# Finding the share of S replaced by Te that gives BaS (rock salt) a target band gap

Which share of S replaced by Te brings the band gap of BaS (rock salt) to 1.53 eV, within 0.02 eV? The answer is sought with PBEsol in VASP 6.6.1. Calculations are available only at the following settings: 0, 25, 50, 75 and 100 %.

The search begins at 25 %, with a result of 1.77 eV. This is too high, and one run does not show which way to go. A second run at 0 % gives 2.04 eV. The linear estimate from the last two runs is about 47 %. We take 50 %, the nearest setting available, and obtain 1.58 eV. Moving further in the same direction, to 100 %, gives 1.45 eV. The last two runs, joined by a straight line, point to about 69 %. The run at 75 %, the nearest setting, gives 1.54 eV. That falls within the tolerance, which ends the search. It took five runs in total.